**Ta2WS6 (Cm): search over biaxial strain in the (001) plane for a target mean nearest-neighbour distance**

Goal: a mean nearest-neighbour distance of 2.442 Å (within 0.001 Å) for Ta2WS6 (Cm), to be reached by adjusting the biaxial strain in the (001) plane. All runs used PBE+D3(BJ) in VASP. Runs were possible only at 0, +0.75, +1.5 and +2.25 %.

First run at 0 %: 2.427 Å. Since the value was too low and stretching a crystal usually moves its atoms apart, the setting was moved to +0.75 %. That run gave 2.432 Å. The last two results, joined by a straight line, put the target near +2.25 %. The next run was at +2.25 %, the closest available, and gave 2.442 Å. The run at +2.25 % gave 2.442 Å, which met the target of 2.442 Å. This took three runs.